Goal: find which of 8 crystals of space group Pnma has a transverse speed of sound of 2.713 km/s, within 0.080 km/s. We calculate the transverse speed of sound one candidate at a time with PBEsol in VASP.

The table below gives the mean nearest-neighbour distance of each candidate, taken from earlier calculations.

```
candidate	mean nearest-neighbour distance (Å)
LaCu	2.7560
ZrPdSi	2.5602
Sr2Pb	3.3760
LaLuSe3	2.7822
LiZnF3	1.9487
HfNiSi	2.4449
MgH2	1.9875
Mg2Ge	2.7060
```

Earlier results for crystals of space group Pnma show that those with a larger mean nearest-neighbour distance mostly have a lower transverse speed of sound, which helps pick the next candidate.

First candidate: LaCu, with a transverse speed of sound of 1.430 km/s. Below target. Next is MgH2, with a smaller mean nearest-neighbour distance (1.9875 Å). Result: 4.300 km/s. Linear estimate: a mean nearest-neighbour distance of about 2.4125 Å. The nearest remaining candidate is HfNiSi at 2.4449 Å, which gives 3.298 km/s. From a straight line through the last two results, we'd want a mean nearest-neighbour distance near 2.7119 Å. Mg2Ge comes nearest (2.7060 Å) and gives 2.720 km/s. Mg2Ge meets the target with 2.720 km/s, after four runs.